Here we search 11 crystals of three elements for one whose longitudinal speed of sound comes to 7.6 km/s within 0.2 km/s. Calculations with HSE06 in the unnamed plane-wave code are run for one candidate at a time.

Earlier calculations already give the volume per atom of each candidate, as listed in the following table.

```
candidate	structure	volume per atom (Å³)
Ta2VN3	R32	9.97
MgCdSe2	P-4m2	27.64
Al10WMo	P312	15.16
Cd3PbSe4	Pm-3m	24.60
AgGaS2	P3m1	18.98
LuTaO4	Cmc2_1	13.09
VRuGe	P-6m2	13.72
PtRhSi	half-Heusler	14.62
Al4Ni3Pt	Cmmm	12.43
Mg2Cd3Te5	I-4m2	34.69
Sc3ZnO	Pm-3m	16.50
```

Among crystals of three elements, earlier results show that the longitudinal speed of sound is mostly lower when the volume per atom is larger. This guided which candidate we tried.

Our first choice is LuTaO4, with a calculated longitudinal speed of sound of 4.9 km/s. That lies below the target, so we move to Ta2VN3, which has a smaller volume per atom of 9.97 Å³. The calculation gives 7.6 km/s. With this result the crystal meets the requirement, and the search stops.